For Ge3N4 (P31c), the pressure is varied until the minimum direct gap comes to 2.5 eV within 0.1 eV. Method: LDA, program: GPAW. Relaxation of the structures had been done with PBEsol in advance. Calculations can be carried out at 0, 4, 8 and 16 GPa and at no other settings.

Starting at 0 GPa, a value of 2.3 eV is found. Since the first run, at the outermost setting, came out too low, the search is confined to the settings on one side of it. The next run, at 8 GPa, gave 2.7 eV. The linear estimate is about 4.0 GPa. Nearest setting: 4 GPa. Result: 2.5 eV. This falls within the tolerance, so no further settings were tried.